This search addresses the pressure at which LaInSb (I4_1md) attains a density of 6.726 g/cm³ (tolerance 0.010 g/cm³), using the unnamed plane-wave code at the r2SCAN level. Runs could be performed at 0, 0.5, 1, 1.5 and 2 GPa only.

A value of 6.653 g/cm³ results from the initial calculation at 0 GPa.

Because pressure raises the density and the current value was too low, 0.5 GPa was chosen for the next run, giving 6.720 g/cm³.

This result is within the tolerance, so the search was concluded.